We sought, among 12 crystals that contain lead, a crystal with a Young's modulus of 76.74 GPa, within 4.00 GPa. The Young's modulus was calculated for one candidate at a time with WC in SIESTA.

The following table lists, for each candidate, the formation energy established in earlier calculations.

| candidate | formation energy (eV/atom) |
|---|---|
| ZnPbS2 (R-3m) | −0.66 |
| PbTe (rock salt) | −0.40 |
| Pb4TeSe3 (Cmmm) | −0.56 |
| MgHgPb2As4 (I-4) | 0.00 |
| LaSnPb2 (P4/mmm) | −0.52 |
| BaPbF6 (R-3m) | −2.77 |
| In3Pb (Cmmm) | 0.00 |
| Hg3PbTe4 (P-43m) | −0.11 |
| Cd3PbTe4 (P-43m) | −0.18 |
| SrPb3O4 (Pm-3m) | −1.54 |
| TiZn2PbO6 (R3) | −1.91 |
| CaPbF4 (R-3m) | −3.37 |

For crystals that contain lead, earlier calculations indicate that the Young's modulus is mostly lower where the formation energy is higher. This relation informed the order in which candidates were examined. The calculation for In3Pb, the first candidate, gives 11.42 GPa. The result is under the target, so we moved to SrPb3O4, a crystal with a lower formation energy (−1.54 eV/atom). Its value is 119.08 GPa. Joining the last two points by a straight line suggests a formation energy of roughly −0.93 eV/atom. We therefore calculated ZnPbS2 (−0.66 eV/atom), the closest of those left, obtaining 86.77 GPa. From the last two results, a linear estimate gives a formation energy of approximately −0.39 eV/atom. Among the candidates not yet calculated, PbTe (−0.40 eV/atom) is nearest, and its value is 67.36 GPa. A straight line through the last two results puts the target at a formation energy of about −0.53 eV/atom. Of the remaining candidates, LaSnPb2 comes closest (−0.52 eV/atom), and it gives 65.13 GPa. Contrary to the expected trend, LaSnPb2 moves the result away from the target, so the formation energy cannot be the sole guide. Being below the target, this result points to a lower formation energy. Pb4TeSe3, with −0.56 eV/atom, was therefore calculated next and gives 77.30 GPa. The search thus ends with this crystal, whose value agrees with the target of 76.74 GPa within the tolerance.